Candidates from a set of 10 crystals of space group Cm are calculated one at a time with PET-MAD-S 1.6+D3(BJ) in UPET 0.3.1, until one shows a maximum zone-centre phonon frequency without LO shift of 298 cm⁻¹ within 20 cm⁻¹. For every candidate, the mean atomic mass is already known and appears in the following table.

| candidate | mean atomic mass (u) |
|---|---|
| Al2Ga2InN5 | 37.8 |
| BiSb3Te5Se | 129.1 |
| In3TeSeS | 97.2 |
| Al2Ga2InAs5 | 68.3 |
| BiSbTe3 | 142.7 |
| Al2Ga2InSb5 | 91.7 |
| AlIn2AsP2 | 65.6 |
| GaB5PN5 | 18.7 |
| PtSn3Se2S6 | 75.1 |
| Al2Ga2InP5 | 46.3 |

Earlier results for crystals of space group Cm show that those with a higher mean atomic mass mostly have a lower maximum zone-centre phonon frequency without LO shift, and this trend guides the choice among the candidates.

A first calculation for Al2Ga2InP5 gives 444 cm⁻¹.

Since the result is too high, the next candidate has a higher mean atomic mass. For Al2Ga2InAs5 (68.3 u), we obtain 366 cm⁻¹.

A linear estimate from the last two points suggests a mean atomic mass near 87.5 u. The closest remaining candidate is Al2Ga2InSb5, at 91.7 u, giving 322 cm⁻¹.

The last two results place the target at a mean atomic mass of about 104.5 u on a straight line. Nearest among the remaining crystals is In3TeSeS (97.2 u), which gave 297 cm⁻¹.

With this result, the search finds the crystal that matches the target of 298 cm⁻¹.